Locating the biaxial strain in the (001) plane at which Al4In4SbAs7 (Pm) attains a given mean nearest-neighbour distance

The aim was to find the biaxial strain in the (001) plane for which Al4In4SbAs7 (Pm) has a mean nearest-neighbour distance of 2.5418 Å, to a tolerance of 0.0008 Å. Calculations were carried out with PBE in VASP. Runs are available at -1, -0.5, 0, +0.5 and +1 % and at no other settings.

The first run was performed at +1 % and gave 2.5554 Å.

The next setting, +0.5 %, was selected on physical grounds: the value so far was too high, and stretching a crystal usually moves its atoms apart. This run gave 2.5514 Å.

The last two results, joined by a straight line, point to about -0.70 %. A calculation at the nearest available setting, -0.5 %, gave 2.5434 Å.

The change was in the correct direction but insufficient, and we therefore proceeded to -1 %, which yielded 2.5394 Å.

Although the target of 2.5418 Å is bracketed by the results for -1 % and -0.5 %, two neighbouring settings, neither lies within the tolerance, so the search stops without a match. The closest result is 2.5434 Å, obtained with -0.5 %. Interpolating linearly, the target would be reached at roughly -0.70 %.

A complete record of these runs, given in the order in which they were performed, appears in the table below.

| strain (%) | mean nearest-neighbour distance (Å) |
|---|---|
| 1 | 2.5554 |
| 0.5 | 2.5514 |
| -0.5 | 2.5434 |
| -1 | 2.5394 |